# Finding a crystal with a set Debye temperature among crystals that contain aluminium

Among 12 crystals that contain aluminium, the aim was a Debye temperature of 563.56 K to within 10.00 K. Each candidate was calculated in turn with MACE-MPA-0 in MACE. The mean atomic mass was already known for each candidate and is listed below.

| candidate | structure | mean atomic mass (u) |
|---|---|---|
| MgAlGa3CdSe8 | R3m | 72 |
| Lu2ScAlO6 | P-6m2 | 52 |
| AlGaBSb3 | C222_1 | 79 |
| ScAlO3 | P3m1 | 24 |
| ScAl3N4 | Pm-3m | 23 |
| Al3SbAsP | Imm2 | 51 |
| Al9Ni | P-6m2 | 30 |
| YAl3 | Cu3Au type | 42 |
| Al2Ga4As5P | P1 | 62 |
| TiAl2CoNi2 | Amm2 | 46 |
| AlInCu2O4 | P2/m | 42 |
| TiAlCoCu | Pmmm | 49 |

The choice was guided by earlier results for crystals that contain aluminium: a higher mean atomic mass mostly went with a lower Debye temperature.

1. The Debye temperature of Al3SbAsP, the first candidate, was 354.45 K.
2. The result was below the target, so ScAlO3 came next, at a lower mean atomic mass of 24 u. It gave 567.40 K.

This was the crystal being looked for, and the search ended there.